Searching films that contain boron for a wanted electron affinity

Using PBE0@PBE in GPAW, candidates among 12 films that contain boron are calculated one by one until one has an electron affinity within 0.1 eV of 0.6 eV. All structures come from an earlier relaxation with PBEsol, a different method.

The band gap of each candidate is known from earlier calculations:

```
candidate           crystal structure                    film  band gap (eV)
Sr2MgB2O6(100)                   C2/m                  11.8 Å          5.583
Al3In2B5N10(11-20)                  –  7 Å, In at the surface          2.474
AlBN2(100)                     Pmn2_1                  12.7 Å          4.675
AlBAs2(11-20)                     R3m                   3.7 Å          2.901
AlGaB2N4(11-20)                  P3m1                   7.2 Å          4.151
Al2GaBSb2As2(010)                  Cm                  10.0 Å          1.909
Ga5B2N7(110)                        –  11 Å, B at the surface          3.321
Ga2BN3(10-10)                       –   8 Å, B at the surface          4.029
CsBSe3(001)                    P2_1/c                   5.9 Å          3.359
BN(110)                   zinc blende                  10.2 Å          4.657
BAs(110)                  zinc blende                  10.1 Å          1.790
InBSbP(11-20)                    P3m1                   3.9 Å          2.116
```

For films that contain boron, earlier results suggest that a larger band gap mostly comes with a smaller electron affinity. The candidates are picked with this in mind. First comes Ga5B2N7(110). Its electron affinity is 4.2 eV. Too high. Next is Sr2MgB2O6(100), chosen for its larger band gap of 5.583 eV, and it gives 0.6 eV. The search therefore ends here, after two runs, with the crystal that reaches 0.6 eV.